Target: a Young's modulus of 55.4 GPa (within 3.0 GPa) among 10 crystals of space group Pmm2 that contain tin. Candidates are calculated one at a time with PET-OMAD-S using UPET 0.3.1.

For each candidate, the mean nearest-neighbour distance is known from earlier calculations:

| candidate | mean nearest-neighbour distance (Å) |
|---|---|
| Zn3Ag3Sn2 | 2.7464 |
| Si2SnC | 2.1126 |
| Cu6SnSb | 2.6008 |
| CuAg2Sn | 2.8116 |
| Ge5Sn7 | 2.6478 |
| Cu3Ag3Sn2 | 2.7449 |
| Au6GeSn | 2.8694 |
| Cu6SiSn | 2.5268 |
| GeSn6C5 | 2.2189 |
| GaCu6Sn | 2.5644 |

In earlier results for crystals of space group Pmm2 that contain tin, those whose mean nearest-neighbour distance is larger mostly have a lower Young's modulus. The selection follows this rule, restricted to crystals of space group Pmm2 that contain tin.

First candidate: Zn3Ag3Sn2, giving 37.9 GPa. Too low: the search moves to a smaller mean nearest-neighbour distance, choosing Ge5Sn7 (2.6478 Å). The result is 57.2 GPa. The value lies within the tolerance, so this crystal is the answer to the search.